This section determines, by r2SCAN calculations in VASP, the biaxial strain in the (001) plane for which the density of SiGe3O8 (Cmmm) is 5.704 g/cm³, within 0.006 g/cm³. No settings other than 0, +0.5, +1 and +1.5 % are accessible to calculation.

At 0 %, the first run yields 5.787 g/cm³.

At this stage the result was too high. It is known that stretching a crystal usually lowers its density. Accordingly, the search moved to +0.5 %, where the calculated value was 5.746 g/cm³.

A linear estimate from the last two runs places the target near +1.01 %. The closest available setting is +1 %, which gives 5.705 g/cm³.

As this is within the tolerance of the target value, no further runs were made. The search required three runs.